The aim is the thickness of a film with (100) faces at which GeO2 (rutile) has an ionisation energy of 8.34 eV, within 0.01 eV. Runs with PBEsol in GPAW 26.7.0 are used to find it. The available settings are limited to 4.4, 6.6, 8.9 and 11.1 Å.

The first run, at 8.9 Å, gives 8.40 eV.

The value is above the target. To find the direction, a second run is made at 6.6 Å, giving 8.48 eV.

The value moved away from the target. A run at 11.1 Å, in the opposite direction, gives 8.34 eV.

The value is close enough to the target, so no further run is needed. The search took three runs.